We look for the share of Si replaced by Sn that gives Si3Ge3N8 (Pm) a density of 4.748 g/cm³, within 0.060 g/cm³. Each run is a PBE calculation in VASP. The available settings are 0, 33.3, 66.7 and 100 %. No other values can be used.

First we calculate at 0 %. This gives 4.230 g/cm³. The first run used the setting at one end of the range, and its value is too low. Only settings on one side are left. The next run uses 33.3 %. It gives 4.741 g/cm³. This is within the tolerance, so the search ends.